The task is to find which of 11 films that contain oxygen has an electron affinity of 3.5 eV, within 0.1 eV. For this, the electron affinity of one candidate after another is calculated with HSE06@PBE, using GPAW 26.7.0. The crystal structures used here had been relaxed beforehand with a different method, LDA.

From earlier calculations, the band gap is already available for every candidate. These values are shown below.

| candidate | crystal structure | film | band gap (eV) |
|---|---|---|---|
| In2O3(0001) | R-3c | 9.6 Å | 2.99 |
| NaCNO(11-20) | R3m | 6.9 Å | 5.93 |
| ZrSO(001) | P2_13 | 11.3 Å | 3.17 |
| CaO(110) | rock salt | 13.3 Å | 3.65 |
| GaInO3(10-10) | P6_3/mmc | 11.4 Å | 2.77 |
| Zr2TeSO2(100) | P2_1 | 11.6 Å | 2.08 |
| Al2GaInO6(10-10) | P-3m1 | 10.9 Å | 3.38 |
| MgCd3O4(110) | – | 14 Å, Mg at the surface | 1.48 |
| Ta2O5(001) | C2/m | 10.3 Å | 3.89 |
| NaNbO3(11-20) | R3c | 10.8 Å | 4.55 |
| Ba2SnO4(001) | I4/mmm | 6.6 Å | 3.83 |

For films that contain oxygen, the band gap and the electron affinity have mostly moved in opposite directions in earlier results: a larger band gap went with a smaller electron affinity. The next candidate is chosen on this basis.

The calculation is first made for MgCd3O4(110), giving 4.8 eV.

This result is too high, so a crystal with a larger band gap is chosen next: In2O3(0001), whose band gap is 2.99 eV. It gives 4.6 eV.

A larger band gap should bring the value down, so Ta2O5(001) is chosen, with 3.89 eV. Its result is 3.5 eV.

The crystal that was sought has thus been found.